# Finding the pressure that gives PtIrRuMo3 (Amm2) its target change in volume per atom

The question for PtIrRuMo3 (Amm2) is at which pressure its change in volume per atom reaches -3.52 %, within 0.20 %. We answer it with r2SCAN calculations in VASP. We can run the calculations at 4, 8, 12 and 16 GPa and at no other settings.

Starting point: 4 GPa, which gives -1.27 %. Run one was already at the end of the range, and the value was too high. That leaves one direction to go, so the next run used 12 GPa. Result: -3.57 %. That result is within the tolerance, which wraps up the search after two runs.